Using the unnamed code with r2SCAN, work function is calculated candidate by candidate to find which of 12 films that contain silicon reaches 4.554 eV within 0.080 eV.

Previously calculated values of the mean nearest-neighbour distance for all candidates are collected in the table that follows.

```
candidate        crystal structure                     film  mean nearest-neighbour distance (Å)
Si6GeC(11-20)                  R3m                    5.5 Å                                2.163
CoSi2(110)                fluorite                    9.4 Å                                2.282
MgSi(010)                      P-1                   17.3 Å                                2.562
LaRhSi3(100)                  I4mm                   10.6 Å                                2.518
Zr2Ta10Si3(101)                  –  10 Å, Zr at the surface                                2.596
Co2PdSi6(10-10)              P-3m1                   13.1 Å                                2.281
CoIrSi4(101)                P4/mmm                   12.8 Å                                2.285
PdPtSiGe(010)               Pmc2_1                   12.2 Å                                2.438
NiSi2(110)                fluorite                   13.5 Å                                2.294
MgGa2SiN4(100)               I-42m                    4.5 Å                                1.805
LaNiSi(100)                 I4_1md                    4.2 Å                                2.458
BaSi2(11-20)             CdI2 type                    4.1 Å                                2.679
```

Among films that contain silicon, a larger mean nearest-neighbour distance has mostly gone with a smaller work function in earlier results. The choice of candidates follows this trend.

1. We begin with BaSi2(11-20), obtaining 3.192 eV.
2. A smaller mean nearest-neighbour distance is needed, and NiSi2(110) (2.294 Å) is calculated next, returning 4.702 eV.
3. Since the value is too high, PdPtSiGe(010) is tried next, having a larger mean nearest-neighbour distance of 2.438 Å. It yields 4.280 eV.

Combining the completed calculations with the search criterion places the mean nearest-neighbour distance of the sought crystal between 2.294 Å and 2.438 Å. None of the untested candidates lies within this window. Among the crystals computed so far, NiSi2(110) came closest, with 4.702 eV.